### Search over pressure for a given lattice parameter c of MoO2 (P4_2/mnm)

For MoO2 (P4_2/mnm), the pressure is varied until the lattice parameter c is within 0.0020 Å of 3.2315 Å. The runs use PET-OMat-S in UPET. No runs can be made at settings other than 0, 3, 6 and 9 GPa.

Starting at 0 GPa, the result is 3.2546 Å.

The value so far is too high. Since pressure usually shortens the lattice parameters, the next setting is 3 GPa, which gives 3.2436 Å.

A linear estimate based on the last two runs gives roughly 6.3 GPa. The next run uses 6 GPa, nearest to that, and yields 3.2324 Å.

This meets the target within the tolerance. The search ends after three runs.